Using PBE in VASP 6.6.1, I calculate the density of one candidate at a time until one of 11 crystals of space group Fm-3m reaches 3.78 g/cm³, within 0.08 g/cm³.

As a guide, here is the known mean atomic mass of each candidate.

| candidate | mean atomic mass (u) |
|---|---|
| C7N | 12.3 |
| TiNbAs6 | 73.8 |
| Sr3Hf | 110.3 |
| Ca2SiS6 | 33.4 |
| Li6Ru | 20.4 |
| AgSiBr6 | 76.9 |
| Al7Cu | 31.6 |
| Mg2ZrH6 | 16.2 |
| CaTi6 | 46.8 |
| GaBO6 | 22.1 |
| CuH3 | 16.6 |

I choose the next candidate using a trend from earlier results: in crystals of space group Fm-3m, a higher mean atomic mass mostly comes with a higher density.

I start with C7N, whose density comes out as 2.71 g/cm³. The value falls short of the target, so I move to CaTi6, whose mean atomic mass of 46.8 u is higher. The calculation gives 3.76 g/cm³. This is the crystal I was looking for, so the search ends here.